## Search over strain along [001] under uniaxial stress for a chosen mean nearest-neighbour distance of TaNbCo4 (F-43m)

Runs with PBE in VASP are used to find the strain along [001] under uniaxial stress at which TaNbCo4 (F-43m) reaches a mean nearest-neighbour distance of 2.496 Å. A deviation of up to 0.002 Å is accepted. Calculations are available only at -2.4, -1.6, -0.8 and 0 %.

The search starts at 0 %. The result is 2.510 Å. A result that is too high calls for a change of setting. The change is chosen because stretching a crystal usually moves its atoms apart. -0.8 % is taken next. It yields 2.500 Å.

The direction is right, the step too short. The next setting is -1.6 %. It yields 2.490 Å. Settings -1.6 % and -0.8 % are neighbours. One result lies above 2.496 Å, the other below it. Both are outside the tolerance. The closer result belongs to -0.8 % and is 2.500 Å. A linear estimate places the target at about -1.12 %.